To identify which of 15 crystals that contain potassium had a linear thermal expansion coefficient at 300 K of 42.90 ×10⁻⁶/K within 0.90 ×10⁻⁶/K, the candidates were calculated individually with PET-OMAD-S in UPET. Values of the bulk modulus for each candidate were available from earlier calculations and are listed in the following table.

| candidate | structure | bulk modulus (GPa) |
|---|---|---|
| KBiS2 | R-3m | 39.73 |
| Rb3KF4 | Pm-3m | 29.88 |
| K4Li4Te3S | I4mm | 19.29 |
| KCdSb | P4/nmm | 22.81 |
| K5Na3S4 | P-43m | 22.68 |
| CsK3Cl4 | Pm-3m | 17.65 |
| RbK3Br4 | Pm-3m | 14.78 |
| RbK3F4 | Pm-3m | 32.14 |
| KNa3Br4 | Pm-3m | 19.64 |
| KCuTe | P6_3/mmc | 31.00 |
| K4CdAsP | R3m | 15.87 |
| CsK3Br4 | Pm-3m | 13.31 |
| CsK3F4 | Pm-3m | 28.07 |
| KSnAs | P6_3mc | 26.58 |
| K4Br3Cl | Pm-3m | 15.82 |

The choice of candidates was guided by earlier results for crystals that contain potassium, in which the linear thermal expansion coefficient at 300 K was mostly smaller where the bulk modulus was higher.

Starting with CsK3F4, the calculation gave 34.18 ×10⁻⁶/K. To raise the result, a candidate with a lower bulk modulus was selected, namely K4Li4Te3S (19.29 GPa). It gave 28.32 ×10⁻⁶/K. Contrary to the rule of thumb, the calculation for K4Li4Te3S led away from the target. The bulk modulus was therefore not a complete guide. Being too low, the result led to the choice of CsK3Br4, a crystal with a lower bulk modulus of 13.31 GPa, which yielded 42.69 ×10⁻⁶/K. This crystal satisfied the requirement of 42.90 ×10⁻⁶/K, and the search closed after three runs.